We want to know at which biaxial strain in the (001) plane the mean nearest-neighbour distance of GaIn3P4 (Amm2) comes to 2.4968 Å, allowing 0.0009 Å either way. PET-OMat-S calculations in UPET will tell us. Keep in mind that runs exist for 0, +0.75, +1.5 and +2.25 % only.

Starting at 0 %, we obtain 2.4850 Å. The current value is too low. We know that stretching a crystal usually moves its atoms apart. That points to +1.5 % as the next setting, and it gives 2.4970 Å. This lies within the tolerance of the target, so no further runs are needed.